The question here is at which thickness of a film with (11-20) faces the density of states near the Fermi level of Nb2CO (P-6m2) reaches 0.720 states/eV per atom, within 0.010 states/eV per atom, and calculations with LDA in SIESTA are used to answer it. All structures had first been relaxed with PBE, and the present calculations were carried out on these relaxed structures. At our disposal are runs at the settings 4.5, 6, 7.5 and 9 Å and at no others, and it is within this set that the answer has to be found.

We begin at 9 Å, where the calculation gives 0.649 states/eV per atom.

Since the first run used a boundary setting and fell short of the target, there was no choice about the direction in which to proceed. The following run, with 6 Å, gave 0.719 states/eV per atom. That is close enough to 0.720 states/eV per atom, so no further run is needed.